The question is this. At which strain along [1-100] under uniaxial stress does the volume per atom of Ag2F (CdI2 type) reach 14.769 Å³, within 0.007 Å³? Calculations with r2SCAN in the unnamed plane-wave code will answer it. Runs are possible at -1, 0, +1 and +2 %, and at no other setting.

The first run, at 0 %, gives 14.815 Å³.

So far the result is too high. It is known that stretching a crystal usually gives it more volume. The search therefore moves to -1 %. The value there is 14.771 Å³. That value falls within the tolerance, and the search stops here.